The task is to pick from 11 aluminium-doped crystals that contain nitrogen the one whose change in volume per atom is −1.2 %, to within 0.1 %. Each candidate in turn is calculated with PBEsol, using Quantum ESPRESSO.

Earlier calculations give the distance to the site's neighbours of each candidate:

```
candidate  crystal structure                      defect  mean distance to neighbours (Å)
YSc5N6                 P-3m1  Al-doped, cell of 36 atoms                           2.1821
SiGe5N8                   Pm  Al-doped, cell of 28 atoms                           1.8425
Si5GeN8                   Pm  Al-doped, cell of 28 atoms                           1.8234
Ba3LiN              P6_3/mmc  Al-doped, cell of 30 atoms                           4.0151
ScGaInN3                P3m1  Al-doped, cell of 24 atoms                           2.1293
YSc2N3                  Immm  Al-doped, cell of 30 atoms                           2.2345
SiN2                    Pa-3  Al-doped, cell of 24 atoms                           1.9688
Sr2ZnN2               I4/mmm  Al-doped, cell of 25 atoms                           1.7718
GaN                 wurtzite  Al-doped, cell of 36 atoms                           1.9000
In6As5N                 P31m  Al-doped, cell of 36 atoms                           1.8933
Sc4InN5                 I4/m  Al-doped, cell of 40 atoms                           2.1680
```

In aluminium-doped crystals that contain nitrogen, a larger distance to the site's neighbours tends to come with a smaller change in volume per atom. Earlier results show this, and it steers the next pick.

We start with Al-doped SiN2, which gives 1.9 %.

That is too high. So we take a crystal with a larger distance to the site's neighbours: Al-doped Ba3LiN, at 4.0151 Å. It gives −3.2 %.

This lies below the target. We move to a smaller distance to the site's neighbours and pick Al-doped YSc5N6 (2.1821 Å). It gives −1.2 %.

The target was −1.2 %, and this crystal meets it. We stop after three runs.